# Which biaxial strain in the (110) plane gives Sr2HfTiO6 (I4/m) the mean nearest-neighbour distance we want

The question is at which biaxial strain in the (110) plane the mean nearest-neighbour distance of Sr2HfTiO6 (I4/m) reaches 2.1433 Å, within 0.0020 Å. I answered it with MACE-MPA-0 calculations in MACE. At the moment the only settings I can compute are 0, +1, +2 and +3 %.

I started at 0 %. That gives 2.1249 Å. The current value is too low. The relevant fact here is that stretching a crystal usually moves its atoms apart. Following it, the next setting is +2 %. That run gives 2.1386 Å. Drawing a straight line through the last two points puts the target near +2.7 %. The nearest setting I can use is +3 %. It gives 2.1464 Å. So there is no setting that works. 2.1433 Å lies between what +2 % and +3 % give, and they are adjacent. Both results are outside the tolerance. Of the two, +3 % is closer at 2.1464 Å. A straight-line estimate gives about +2.6 % for the target.